The formation energy across crystals that contain lithium: looking for a given value

Which of 13 crystals that contain lithium has a formation energy of -1.63 eV/atom, within 0.07 eV/atom? To find out, I calculated the formation energy for one candidate at a time. I used PBEsol in Quantum ESPRESSO 7.5.

The next table shows one value per candidate. It is the mean nearest-neighbour distance, taken from earlier calculations.

| candidate | mean nearest-neighbour distance (Å) |
|---|---|
| Na2LiRh3O6 (C2/m) | 2.11 |
| Li2HClO (Pnma) | 1.61 |
| LiCuO (Cmcm) | 1.83 |
| LiAgS (half-Heusler) | 2.55 |
| LiHgP (half-Heusler) | 2.62 |
| Li2NbAgO4 (P-6m2) | 1.99 |
| LiHF2 (R-3m) | 1.36 |
| NaLiPd6 (C2/m) | 2.70 |
| LiHSe (Pmc2_1) | 1.85 |
| Li7HfO6 (R3) | 1.92 |
| LiMgPt6 (P4/mmm) | 2.71 |
| LiScRu2O6 (I-42m) | 1.99 |
| LiAuTe (Cmcm) | 2.82 |

We use a trend to guide the search. For crystals that contain lithium, earlier results link a larger mean nearest-neighbour distance to a higher formation energy in most cases. The search begins with LiAgS. Its formation energy is -0.69 eV/atom. Since the value is too high, the search moves to a smaller mean nearest-neighbour distance. The next candidate is LiScRu2O6, with 1.99 Å. It gives -1.64 eV/atom. The result lies within the tolerance. This crystal is the answer, found after two runs.